Search over thickness of a film with (001) faces for a set mean nearest-neighbour distance in Cu (fcc)

r2SCAN+rVV10 calculations in the unnamed plane-wave code are used to find the thickness of a film with (001) faces that gives Cu (fcc) a mean nearest-neighbour distance of 2.4880 Å. A result within 0.0020 Å counts as a match. Calculations can be run at 3.6, 8.9, 14.3 and 19.6 Å and at no other settings.

The first calculation is done at 19.6 Å. It gives 2.5041 Å. The search began at the end of the range. That first value was too high. So the remaining settings all lie on one side. Next comes 14.3 Å, which gives 2.5010 Å. Not far enough yet. The next setting is 3.6 Å, further in the same direction. It gives 2.4575 Å. One result at 3.6 Å and one at 14.3 Å lie on either side of the target. The next run is at 8.9 Å, in between. It gives 2.4874 Å. The result meets the target within the tolerance. No further runs are needed.